### Finding the biaxial strain in the (001) plane at which Pd2Pt2Si3Ge (Pm) reaches a target density

At which biaxial strain in the (001) plane does the density of Pd2Pt2Si3Ge (Pm) reach 10.44 g/cm³, within 0.01 g/cm³? Runs with PET-OMAD-S in UPET answer this. Runs are restricted to -1, -0.5, 0, +0.5 and +1 %, and the search is confined to these settings.

At 0 %, the first calculation gives 10.48 g/cm³. It is known that stretching a crystal usually lowers its density. Because the current value is too high, the next run used +1 % and obtained 10.39 g/cm³. A linear estimate puts the target at roughly +0.44 %, so the next run is at +0.5 %, the closest setting. It gives 10.44 g/cm³. Since the result is within the tolerance, the search ends.